The goal is an effective hole mass of 2.59 mₑ, within 0.09 mₑ, among 12 crystals of space group I4/mmm. We calculate candidates one by one with PBEsol in FLEUR. For each candidate, we already know the band gap from previous calculations. The table collects these values.

| candidate | band gap (eV) |
|---|---|
| SrO2 | 2.786 |
| Li3SbO4 | 1.909 |
| BaO2 | 2.104 |
| Sr4As2O | 1.087 |
| Sc2SeO2 | 1.146 |
| Y2InN3 | 0.676 |
| YSc2GaN4 | 0.433 |
| Al2TlAgF8 | 2.957 |
| Y2TeO2 | 1.019 |
| Mg2CdPbF8 | 3.749 |
| Lu2InN3 | 0.398 |
| In2Pb3O5F2 | 1.879 |

Earlier results for crystals of space group I4/mmm show that those with a larger band gap mostly have a larger effective hole mass. We use this to guide the choice.

First comes In2Pb3O5F2, with a result of 0.77 mₑ.

Too low, so we pick Mg2CdPbF8, with a larger band gap of 3.749 eV, and get 2.57 mₑ.

So this crystal is the one we look for, found after two runs.